Using GPAW 26.7.0 with PBE, we search for the pressure that brings the lattice parameter c of ZrHfCo4Si4 (Cmmm) to 5.20 Å within 0.01 Å. Calculations are available only at 0, 2.5, 5 and 10 GPa.

We start at 0 GPa and obtain 5.29 Å. 2.5 GPa is chosen next because the value is too high and pressure usually shortens the lattice parameters. This run gives 5.27 Å. The last two results, joined by a straight line, meet the target at roughly 11.2 GPa. At 10 GPa, the nearest setting, the calculation yields 5.20 Å. The result is close enough to the target of 5.20 Å, so no further runs are needed.

For reference, each run is listed below in order of execution.

| pressure (GPa) | c (Å) |
|---|---|
| 0 | 5.29 |
| 2.5 | 5.27 |
| 10 | 5.20 |